The aim is to find the biaxial strain in the (100) plane that brings the density of W4TeSe6S (Cm) to 9.375 g/cm³ with a tolerance of 0.020 g/cm³. Calculations are carried out at the rev-vdW-DF2 level in VASP. Runs are available exclusively at -2.25, -1.5, -0.75 and 0 %, and no intermediate settings were examined.

A first run is performed at 0 % and gives 9.064 g/cm³. The present value is too low. Because stretching a crystal usually lowers its density, the appropriate next setting is -0.75 %, and this yields 9.168 g/cm³. A straight line through the last two runs reaches the target at approximately -2.24 %. The nearest available setting, -2.25 %, gives 9.382 g/cm³. The result agrees with 9.375 g/cm³ to within the tolerance, so the search ends here, after three runs in total.